This section searches 14 crystals that contain bismuth for one with an effective electron mass of 0.15 mₑ, within 0.03 mₑ, calculating one candidate at a time with LDA in VASP.

For each candidate, earlier calculations provide the band gap:

| candidate | structure | band gap (eV) |
|---|---|---|
| LiHfTiBiO6 | R3 | 2.579 |
| Ba3NaBiO6 | R-3c | 2.064 |
| Ba6Na2BiAsO12 | R-3 | 2.043 |
| YGaBiN3 | P3m1 | 0.486 |
| K2SnBiAsS6 | P3 | 1.294 |
| Ba6Na2TaBiO12 | R-3 | 2.269 |
| Ba6Na2BiSbO12 | R-3 | 2.224 |
| Sn2Bi2O7 | Fd-3m | 2.640 |
| Bi2Sb2Te2Se3S | Cm | 0.371 |
| MgTiBi2O6 | R3 | 2.568 |
| Bi2Se3 | Pnma | 0.799 |
| AlBiO3 | cubic perovskite | 1.607 |
| ScAlBi2O6 | R3 | 2.912 |
| Ba2TaBiO6 | I4/m | 2.521 |

Since earlier results for crystals that contain bismuth show a larger effective electron mass mostly where the band gap is larger, the candidates are chosen with this in mind. Starting with ScAlBi2O6, the calculation gives 0.56 mₑ. For K2SnBiAsS6, chosen for its smaller band gap of 1.294 eV after a result that was too high, the calculation gives 0.65 mₑ. For K2SnBiAsS6, the value moved the wrong way despite the band gap, which shows that the band gap does not decide everything. The search continues from here. Since the result is too high, the next candidate has a smaller band gap. Bi2Sb2Te2Se3S, with 0.371 eV, gives 0.13 mₑ. The target of 0.15 mₑ is met within the tolerance by this crystal, and no further candidates are needed.